**Picking out one of the crystals of space group R-3m by its shear modulus**

The task here is to pick out, from 13 crystals of space group R-3m, one with a shear modulus of 45.0 GPa to within 4.0 GPa. The shear modulus is calculated one crystal after another, using MACE-MPA-0 in MACE. Earlier calculations give the volume per atom of every candidate, listed below.

| candidate | volume per atom (Å³) |
|---|---|
| NaLi6BiO6 | 11.1 |
| HfSn3Se4S4 | 26.0 |
| Li4AlAgAu2 | 15.2 |
| YAuO2 | 17.1 |
| SrCaCl4 | 27.4 |
| Hf2V2WC5 | 10.6 |
| CrAl2B6 | 8.1 |
| Na2Li4InSb | 21.0 |
| Si3Ge | 21.1 |
| Co3PtGeS2 | 14.2 |
| Ga2HgPb2O6 | 17.7 |
| RbBiSe2 | 33.1 |
| Li2ScTaRh4 | 14.6 |

Earlier results for crystals of space group R-3m show that those with a larger volume per atom mostly have a lower shear modulus. That guides which candidate to try. First candidate: HfSn3Se4S4. Its shear modulus comes out at 19.2 GPa. The result is below the target, so the next candidate should have a smaller volume per atom. Si3Ge has 21.1 Å³ and comes out at 46.0 GPa. That is the one. Finished after two runs.